## Finding the thickness of a film with (100) faces that gives Co2SeC (Pmn2_1) the wanted density of states near the Fermi level

In this exercise, the thickness of a film with (100) faces is varied until the density of states near the Fermi level of Co2SeC (Pmn2_1) lies within 0.020 states/eV per atom of 1.029 states/eV per atom. The density of states near the Fermi level is calculated with PBE in Quantum ESPRESSO. You may choose from 4.2, 5.6, 7 and 8.3 Å, and no other settings are possible.

The first run, at 5.6 Å, gives 0.972 states/eV per atom. This is too low, and a single run does not show which way to go, so a second run is made at 7 Å. It gives 0.543 states/eV per atom. Since the last step went the wrong way, we go to 4.2 Å instead and obtain 1.030 states/eV per atom. That is close enough to 1.029 states/eV per atom to lie within the tolerance, so the search stops after three runs.